Effect of pressure on the density of CuO2 (Cmcm)

At which pressure does the density of CuO2 (Cmcm) reach 6.0 g/cm³, within 0.1 g/cm³? Calculations with r2SCAN+D3(BJ) in VASP answer this. The data set covers 0, 5, 10 and 20 GPa and no other settings.

At 0 GPa, the first run gives 5.8 g/cm³. The last value was too low. It is known that pressure raises the density. The next run therefore uses 10 GPa, and the result is 6.2 g/cm³. By a straight line through the last two points, the target lies at about 5.0 GPa. Nearest setting: 5 GPa. Result: 6.0 g/cm³. The result is within the tolerance, so no further run is needed.